Crystals of space group Cm: screening for a target density

Target for this search: a density of 5.46 g/cm³, within 0.10 g/cm³, among 11 crystals of space group Cm. The candidates are calculated one by one with r2SCAN in VASP. The mean atomic mass of each candidate, known beforehand, is given in the table below.

| candidate | mean atomic mass (u) |
|---|---|
| Ge7Pb3C2 | 96.2 |
| Ti3CrCN3 | 31.2 |
| Al2Ga2SiO8 | 26.9 |
| AlGa2In2As3P2 | 68.3 |
| Hf2Si2SO7 | 46.4 |
| Ta2W2Mo | 165.1 |
| Si8GeSn2C | 45.6 |
| AlGaIn2As4 | 78.3 |
| Sc3Al3Ga2N8 | 29.2 |
| Ge2As2Te3S2 | 82.4 |
| Ge5Te3SeS | 85.7 |

In earlier work on crystals of space group Cm, crystals with a higher mean atomic mass have mostly shown a higher density. The next candidate is chosen with this in mind. First, Ge2As2Te3S2 was calculated, giving 4.96 g/cm³. Too low. Following the rule of thumb, Ge7Pb3C2 was chosen next for its higher mean atomic mass of 96.2 u, and it gave 7.00 g/cm³. Drawing a straight line through the previous two results pointed to a mean atomic mass of about 85.8 u. Among those left, Ge5Te3SeS (85.7 u) was closest. Its result was 5.51 g/cm³. The result matches the target of 5.46 g/cm³, so this is the crystal that was looked for. The search took three runs.